We search among 10 crystals that contain tin for a crystal with a minimum direct gap of 5.212 eV, within 0.200 eV. We calculate the minimum direct gap for one candidate at a time with mBJ in VASP. The crystal structures come from a prior relaxation with r2SCAN.

We list the known mean atomic mass of the candidates below.

```
candidate	mean atomic mass (u)
Si2SnO6 (C222)	30
SnSiO4 (I-4)	35
Ti2SnPbO6 (Amm2)	52
SrTi2SnO6 (P4/mmm)	40
SrZr2SnO6 (P4/mmm)	48
Ca2ZrSnO6 (I4/m)	39
ZnCu2SnSe3S (P1)	73
Sr2TiSnO6 (Pmm2)	44
MgSnS3 (Cm)	48
HfSi2SnO8 (P2)	40
```

The choice of candidates follows a trend seen in earlier results for crystals that contain tin. In these, a higher mean atomic mass usually comes with a smaller minimum direct gap. SnSiO4 comes first, with a calculated minimum direct gap of 5.789 eV. The result lies above the target, which points to Ca2ZrSnO6 with its higher mean atomic mass of 39 u. It yields 5.306 eV. With this result inside the tolerance, the search identifies this crystal and concludes after two runs.